Calculations with PET-OMat-S in UPET were used to find the pressure at which AlB3P2N2 (R3m) has a mean nearest-neighbour distance of 1.775 Å, within 0.001 Å. Runs can be performed at 0, 3, 6 and 9 GPa, and at no other setting.

A first calculation at 0 GPa yielded 1.801 Å. So far the result is too high. It is known that pressure usually brings the atoms closer together. The search therefore moves to 3 GPa. There the value is 1.792 Å. Drawing a straight line through the last two results gives about 8.7 GPa for the target. The closest setting available, 9 GPa, gave 1.775 Å. This lies within the tolerance of the target value. No further runs are needed.

The runs described in this section are listed below in the order of execution.

| pressure (GPa) | mean nearest-neighbour distance (Å) |
|---|---|
| 0 | 1.801 |
| 3 | 1.792 |
| 9 | 1.775 |